## Data for GaAs (zinc blende): isotopically pure lattice thermal conductivity at 300 K against strain along [110] under uniaxial stress

Sought: the strain along [110] under uniaxial stress that gives GaAs (zinc blende) an isotopically pure lattice thermal conductivity at 300 K of 32.9 W/(m K), within 0.3 W/(m K). All runs were made with PET-OMat-S in UPET 0.3.1. No settings other than -2.4, -1.2, 0, +1.2 and +2.4 % were considered in the calculations.

A first run is made at 0 %. It gives 32.1 W/(m K). The result lies below the target. To find the direction, a second run is performed at -2.4 %, which yields 33.8 W/(m K).

A straight line through the last two runs reaches the target at about -1.1 %. The nearest available setting is -1.2 %, which gives 33.4 W/(m K). Between the neighbouring settings -1.2 % and 0 % the result passes through the target 32.9 W/(m K), but neither setting gives a value within the tolerance. A straight line through the two results meets the target at about -0.7 %. The closer setting is -1.2 %, with 33.4 W/(m K).